Which of these 9 crystals that contain gallium has an effective electron mass of 0.25 mₑ, to within 0.01 mₑ? To find out, we calculate the effective electron mass for one candidate at a time, using PBEsol in SIESTA. Earlier calculations give us the band gap of every candidate. These values are collected in the following table.

```
candidate           band gap (eV)
Al2GaSbAs2 (I-4m2)          0.898
Al2GaN3 (Cm)                3.337
LuGaO3 (R3c)                3.262
GaP (zinc blende)           1.538
LuGaO3 (R3m)                1.262
YAl4GaN6 (P3m1)             2.529
Ga2SiSe (I-42d)             0.968
YGaIn2N4 (Pm)               0.661
Y2Al3GaN6 (P1)              2.201
```

Let us use what is already known about crystals that contain gallium. For these crystals, earlier results show that a larger band gap mostly comes with a larger effective electron mass, and this helps us decide which candidate to try.

First we take Ga2SiSe, for which the effective electron mass is 0.07 mₑ.

Too low. So the next pick has a larger band gap. Y2Al3GaN6, with 2.201 eV, gives 0.59 mₑ.

From a straight line through the two most recent results, we aim for a band gap of about 1.395 eV. The nearest candidate left is LuGaO3 (R3m), at 1.262 eV, and the calculation gives 0.24 mₑ.

This falls within the tolerance, so the search is complete after three runs, and this crystal is our answer.